Goal: find the share of C replaced by N at which the maximum gap near the Fermi level of SiC (zinc blende) reaches 1.22 eV, within 0.01 eV. Calculations with PBEsol in GPAW 26.7.0 are used to answer this. Available settings for the runs: 0, 3.7, 6.25 and 12.5 %, and no others.

First run at 6.25 %: 1.07 eV. That is too low, and one run does not show which way to move, so a second run goes at 0 %. It gives 1.24 eV.

With the target between the results at 0 % and 6.25 %, a point in between, 3.7 %, comes next, yielding 1.22 eV. That is within tolerance, so the search stops here.